We want to find, among 12 point defects in crystals that contain selenium, one with a change in volume per atom of −2.161 % give or take 0.200 %. Each candidate is calculated in turn using Quantum ESPRESSO 7.5 with PBE. For reference, the candidates and their distances to the site's neighbours from earlier calculations are:

\begin{tabular}{lrrr}
\hline
candidate & crystal structure & defect & mean distance to neighbours (Å) \\
\hline
Zn2SeS & P3m1 & 5.56\% Li & 2.4481 \\
Sn2TeSe & R-3m & 25\% I & 3.4463 \\
Zn6Te2SeS3 & P3m1 & As-doped, cell of 36 atoms & 2.4138 \\
Cd4Se3S & P-43m & P-doped, cell of 32 atoms & 2.5266 \\
Cd5TeSe4 & I-4m2 & 25\% Bi & 2.9662 \\
Mg2TeSe & P-4m2 & Br-doped, cell of 32 atoms & 2.8194 \\
MgCd2Te2Se & P3m1 & Bi-doped, cell of 24 atoms & 2.8849 \\
Zn3Cd2Te3Se2 & R3m & 11.1\% P & 2.3862 \\
LiSnTeSe & R3m & 25\% Br & 2.9534 \\
Cd4Te3Se & P3m1 & P-doped, cell of 32 atoms & 2.5393 \\
Cd4Hg2Se5S & P3m1 & Bi-doped, cell of 36 atoms & 2.8876 \\
Li4PbSe2I2 & P4/mmm & Te-doped, cell of 36 atoms & 2.8548 \\
\hline
\end{tabular}

In earlier results for point defects in crystals that contain selenium, the change in volume per atom was mostly larger where the distance to the site's neighbours was larger. We use that to pick the next candidate.

For Br-doped Mg2TeSe, the first candidate, we get −0.324 %.

That is too high, so we move to a crystal with a smaller distance to the site's neighbours: P-doped Cd4Te3Se, at 2.5393 Å. It gives −2.189 %.

This crystal meets the target within the tolerance. The search took two runs in total.